Task: find the pressure at which the lattice parameter a of TaNb3S8 (Imm2) reaches 3.296 Å, within 0.002 Å. Calculations with r2SCAN+D3(BJ) in VASP answer this. The available settings are limited to 0, 1.5, 3 and 4.5 GPa. No other values can be run.

Starting at 4.5 GPa gives 3.283 Å. The value is too low. Since pressure usually shortens the lattice parameters, the next run uses 3 GPa, which gives 3.296 Å. This is close enough to 3.296 Å. The search is complete.